The aim was to find, among 9 films that contain niobium, a crystal whose density of states near the Fermi level is 0.55 states/eV per atom to within 0.01 states/eV per atom. Each candidate was calculated separately using PBEsol in VASP 6.6.1.

Listed here is the mean nearest-neighbour distance of each candidate, as obtained in earlier calculations.

| candidate | crystal structure | film | mean nearest-neighbour distance (Å) |
|---|---|---|---|
| Ta5Nb(100) | P2/m | 11.4 Å | 2.710 |
| Hf2NbC3(001) | I4/mmm | 13.6 Å | 2.208 |
| NbInNi2(110) | P4/mmm | 6.6 Å | 2.541 |
| TiNb3CN3(11-20) | R3m | 6.2 Å | 2.034 |
| Nb3Si3GeAs2(100) | – | 10 Å, Ge at the surface | 2.566 |
| NbW4(110) | I4/mmm | 9.0 Å | 2.669 |
| NbGe2(0001) | P6_222 | 9.0 Å | 2.628 |
| NbVN2(11-20) | P-6m2 | 8.6 Å | 2.010 |
| NbSi2(0001) | P6_222 | 10.9 Å | 2.573 |

For films that contain niobium, previous results indicate that the mean nearest-neighbour distance and the density of states near the Fermi level tend to rise together: where the mean nearest-neighbour distance is larger, the density of states near the Fermi level is mostly higher as well. This informs the order of candidates.

The first candidate is Ta5Nb(100), with a calculated density of states near the Fermi level of 1.11 states/eV per atom.

Since the result is above the target, I chose a crystal with a smaller mean nearest-neighbour distance, namely TiNb3CN3(11-20) (2.034 Å), which gave 0.55 states/eV per atom.

The result agrees with 0.55 states/eV per atom, which identifies this crystal as the one sought.